The question here is which of the 9 crystals of three elements comes to a volume per atom of 14.450 Å³, to within 0.600 Å³. Calculations are done one candidate at a time, with PBE in CP2K 2026.2.

The table below gives the known mean atomic mass for every candidate.

```
candidate	structure	mean atomic mass (u)
CdPb3Se4	C2/m	131.24
Cd2SeS	R3m	83.96
TiIrSi2	P4/mmm	74.06
Pd3Pt5Si8	Pm	94.96
Ge3PbO8	Cmmm	46.09
MgSiAs2	R-3m	50.56
MnPtSb	half-Heusler	123.93
Si5Ge2C3	I-4m2	32.17
ScAl2N3	P3m1	23.49
```

The choice was guided by earlier results for crystals of three elements: where the mean atomic mass is higher, the volume per atom is mostly larger as well. The first candidate is MnPtSb, with a volume per atom of 20.612 Å³. To bring the value down, a candidate with a lower mean atomic mass is needed. Cd2SeS, whose mean atomic mass is 83.96 u, gives 28.075 Å³. The result for Cd2SeS moved away from the target, against the rule of thumb, so mean atomic mass does not decide the matter on its own. The search continues. With the result too high, the next choice is Si5Ge2C3, which has a lower mean atomic mass (32.17 u). The calculation gives 14.150 Å³. This crystal meets the target within the tolerance, and the search finished after three runs.